Calculations with PBE+D3(BJ) in SIESTA were run one candidate at a time to find which of 12 crystals that contain chlorine gives an elastic constant C11 of 52 GPa within 2 GPa. From earlier calculations, the formation energy was available for every candidate:

| candidate | formation energy (eV/atom) |
|---|---|
| Rb3BrCl2 (P-6m2) | -2.18 |
| Mg2PCl (R3m) | -0.87 |
| Cs2CdCl2F2 (I4/mmm) | -2.27 |
| Mg2AsCl (R3m) | -0.85 |
| KPb2PCl2 (P-6m2) | -1.08 |
| RbLaCl4 (R-3m) | -2.55 |
| Cs2CdCl4 (I4/mmm) | -1.97 |
| KSr2AsCl2 (P-6m2) | -1.93 |
| LiAgCl2 (R-3m) | -1.32 |
| Mg2AsCl (P3m1) | -1.14 |
| Cs3BrCl2 (P-6m2) | -2.26 |
| KCl (rock salt) | -2.29 |

The candidates were ordered using a trend found in earlier results for crystals that contain chlorine: those with a higher formation energy mostly had a higher elastic constant C11. A first calculation for Cs2CdCl4 returned 44 GPa. The value was below the target. KSr2AsCl2 followed, with a higher formation energy of -1.93 eV/atom, and yielded 51 GPa. This crystal matched the requirement, and the search ended after two runs.